The task is to find, among 13 crystals of two elements, a crystal whose longitudinal speed of sound is 6.1 km/s to within 0.2 km/s. Each candidate is calculated separately using SIESTA 5.4.2 with LDA. Before choosing, I collected the mean nearest-neighbour distance of each candidate from earlier calculations, as shown in the following table.

```
candidate            mean nearest-neighbour distance (Å)
GeO2 (Pa-3)                                         1.92
MoN (WC type)                                       2.16
LiPb (CsCl type)                                    3.01
InTe (I4/mcm)                                       2.99
PdTe (NiAs type)                                    2.78
PdIr3 (Cu3Au type)                                  2.70
TiZn2 (cubic Laves)                                 2.59
FeCo (CsCl type)                                    2.40
NiRu (P4/mmm)                                       2.54
CdO (wurtzite)                                      2.17
HfH2 (I4/mmm)                                       2.02
WO3 (P6/mmm)                                        1.89
TiH2 (I4/mmm)                                       1.88
```

I used a trend from earlier results for crystals of two elements. Those with a larger mean nearest-neighbour distance mostly have a lower longitudinal speed of sound. Starting with InTe, I get 2.8 km/s for the longitudinal speed of sound. The value is too low. So the next pick is FeCo, whose mean nearest-neighbour distance is smaller, at 2.40 Å. It gives 6.2 km/s. This crystal meets the target of 6.1 km/s, and I stopped the search here.